The goal is a density of states near the Fermi level of 1.53 states/eV per atom, within 0.04 states/eV per atom, among 13 films that contain vanadium. The candidates are calculated one by one with PBEsol in VASP 6.6.1.

From previous calculations we already know the mean nearest-neighbour distance of each candidate. These values are listed here.

\begin{tabular}{lrrr}
\hline
candidate & crystal structure & film & mean nearest-neighbour distance (Å) \\
\hline
Hf2VRh(110) & P4/mmm & 6.8 Å & 2.72 \\
VPt2(001) & Immm & 16.8 Å & 2.67 \\
VNi2(001) & Immm & 18.8 Å & 2.48 \\
VPt3(111) & Cu3Au type & 6.7 Å & 2.67 \\
V2Te2S(11-20) & P-6m2 & 7.5 Å & 2.41 \\
TaVWSi6(110) & I4mm & 6.8 Å & 2.54 \\
TaVO4(100) & I-4m2 & 7.7 Å & 1.91 \\
Ti2V7(111) & – & 8 Å, Ti at the surface & 2.48 \\
NbVO4(100) & P-42\_1m & 7.0 Å & 1.89 \\
V7W2(111) & – & 8 Å, W at the surface & 2.44 \\
TiV2W(110) & Heusler & 4.3 Å & 2.47 \\
VC(001) & rock salt & 16.5 Å & 2.02 \\
TaVRu2(110) & P4/mmm & 4.1 Å & 2.51 \\
\hline
\end{tabular}

The choice is guided by a pattern seen in earlier results for films that contain vanadium: a larger mean nearest-neighbour distance mostly comes with a higher density of states near the Fermi level.

The search begins with VC(001), at 0.56 states/eV per atom. Because the result is too low, we choose VPt2(001) next, whose mean nearest-neighbour distance of 2.67 Å is larger. Its value is 1.00 states/eV per atom. Below target. A candidate with a larger mean nearest-neighbour distance is taken: Hf2VRh(110), mean nearest-neighbour distance = 2.72 Å, giving 1.56 states/eV per atom. This is the crystal we were looking for, so the search ends here, after three runs.